# Search among crystals that contain nitrogen for a crystal with a set longitudinal speed of sound

It is to be found which of 15 crystals that contain nitrogen reaches a longitudinal speed of sound of 5.890 km/s to within 0.200 km/s. For this, PET-OMat-S calculations in UPET are run on one candidate at a time.

The table below lists the known mean atomic mass of each candidate.

\begin{tabular}{lr}
\hline
candidate & mean atomic mass (u) \\
\hline
LaVN2 (P4/mmm) & 54.47 \\
Nb3CrN4 (Imm2) & 48.34 \\
Ti2VCN2 (I4/mmm) & 31.12 \\
AlGa2BP2N2 (Pm) & 33.40 \\
Sc2InN3 (Immm) & 41.13 \\
ZnSnN2 (P3m1) & 53.03 \\
B3P2N (Cmc2\_1) & 18.06 \\
Zr2TiN3 (P2/m) & 45.39 \\
AlGaIn3N5 (R3m) & 51.12 \\
W3MoN4 (Pmn2\_1) & 87.94 \\
ZrTaNbN3 (P3m1) & 67.85 \\
Al2GaAsN2 (Imm2) & 37.77 \\
Zr3HfC3N (R3m) & 62.78 \\
TiTaN (P3m1) & 80.94 \\
Li2AgN (P4/mmm) & 33.94 \\
\hline
\end{tabular}

Earlier results for crystals that contain nitrogen show that those with a higher mean atomic mass mostly have a lower longitudinal speed of sound. This trend is used to guide the choice of candidates.

A first calculation was made for B3P2N, giving 11.966 km/s.

The last result lies above the target, which points to a crystal with a higher mean atomic mass. TiTaN, at 80.94 u, produces 5.866 km/s.

Since this crystal meets the target, it is taken as the result of the search, which required two runs.